The task is to find the biaxial strain in the (100) plane at which RbRu2Ge2 (Fddd) has a density of 6.71 g/cm³, to within 0.01 g/cm³. The density is calculated with PET-MAD-S 1.6 in UPET 0.3.1. Keep in mind that the crystal can be computed at -2, -1, 0, +1 and +2 % only.

At 0 %, the first calculation gives 6.61 g/cm³.

The value so far is too low. Since stretching a crystal usually lowers its density, the next setting to try is −2 %, which gives 6.70 g/cm³.

This meets the target of 6.71 g/cm³ within the tolerance, and the search ends.